Setting the birefringence of TiZnO3 (R-3) by varying the biaxial strain in the (0001) plane

For TiZnO3 (R-3), the birefringence depends on the biaxial strain in the (0001) plane. The aim is a birefringence of -0.2667, within 0.0040. We calculate it with SG4 in VASP. Only the settings -1.2, 0, +1.2 and +2.4 % can be computed. Values between them are not available.

We begin at −1.2 %. The result is -0.2147. The value from the first run is too high. That run used the outermost setting, so nothing lies further in that direction. We therefore turn to +1.2 %, and obtain -0.2648. The target of -0.2667 is thus met. The search required two runs.